# Finding the pressure that gives Al2AsP (P3m1) a chosen mean nearest-neighbour distance

At which pressure does the mean nearest-neighbour distance of Al2AsP (P3m1) come to 2.412 Å, within 0.001 Å? The following runs with PBE in VASP settle this. Runs are limited to 0, 0.5, 1, 1.5 and 2 GPa, and no other setting can be chosen.

We start at 2 GPa and obtain 2.397 Å.
The current value is too low. Since pressure usually brings the atoms closer together, the next setting has to lie on the side that corrects this, which is 1 GPa. It gives 2.407 Å.
Drawing a straight line through the last two results, we expect the target near 0.50 GPa. We run the closest available setting, 0.5 GPa, and get 2.412 Å.
Since this is close enough to 2.412 Å, within the tolerance, no further runs are needed. The search took three runs in total.